Screening crystals that contain manganese by density of states near the Fermi level

This search looks for a density of states near the Fermi level of 0.44 states/eV per atom, within 0.04 states/eV per atom, among 11 crystals that contain manganese, calculating one candidate at a time with vdW-DF-cx in SIESTA 5.4.2.

The table lists the volume per atom for each candidate, taken from earlier calculations.

| candidate | volume per atom (Å³) |
|---|---|
| Mn2CoNi (P2/m) | 10.8 |
| Mn6CoMo (P-6m2) | 11.1 |
| MnAuSb (half-Heusler) | 22.0 |
| V2MnNi (P4/mmm) | 11.7 |
| MnPtSb (half-Heusler) | 19.8 |
| MnNiSb (half-Heusler) | 16.8 |
| MnAu2 (I4/mmm) | 16.2 |
| Ta2VMn (P2/m) | 14.9 |
| V2MnRu (P4/mmm) | 12.4 |
| RbMnCuN2 (P-4m2) | 16.0 |
| MnZnO2 (P-6m2) | 12.0 |

For crystals that contain manganese, earlier results show volume per atom and density of states near the Fermi level mostly moving in opposite directions. A larger volume per atom therefore points to a lower density of states near the Fermi level.

For Mn6CoMo, the first candidate, the density of states near the Fermi level comes out as 1.34 states/eV per atom. The value exceeds the target, which points to a larger volume per atom. MnNiSb, with 16.8 Å³, gives 0.25 states/eV per atom. The last two results, joined by a straight line, place the target at a volume per atom of about 15.8 Å³. RbMnCuN2, at 16.0 Å³, is nearest and gives 0.45 states/eV per atom. This crystal is the one sought, and the search ends.